The question here is which biaxial strain in the (100) plane sets the mean nearest-neighbour distance of SbAs7 (Pm) to 2.5542 Å, within 0.0004 Å, and we answer it with PBE+D3(BJ) calculations in the unnamed code. Calculations are possible at 0, +0.5, +1 and +1.5 % and at no intermediate or further settings.

The search begins at 0 %, where the result is 2.5621 Å.

A first result above the target at the outermost setting leaves only one direction open. The search therefore turns to +0.5 % and finds 2.5592 Å.

Drawing a straight line through the last two results, we expect the target at about +1.36 %. The nearest setting, +1.5 %, yields 2.5541 Å.

With this value inside the tolerance, no further run is needed.